Using MACE-MPA-0+D3(BJ) in MACE, we vary the strain along [010] under uniaxial stress for HfTi2SiO8 (Pm) until its mean nearest-neighbour distance comes to 1.8985 Å, within 0.0006 Å. We can run the calculations at -1.5, 0, +1.5 and +3 %, and at no other settings.

Our first run is at 0 %. It yields 1.8920 Å. The current result is too low. We know that stretching a crystal usually moves its atoms apart, so we move to +1.5 %, and the value there is 1.8966 Å. Still short of the target, so we move on to +3 %, which gives 1.8996 Å. The target of 1.8985 Å lies between the results for +1.5 % and +3 %, which are neighbours among the available settings. Neither is within the tolerance, so the search ends without a match. +3 % comes closest, at 1.8996 Å, and linear interpolation puts the target near +2.5 %.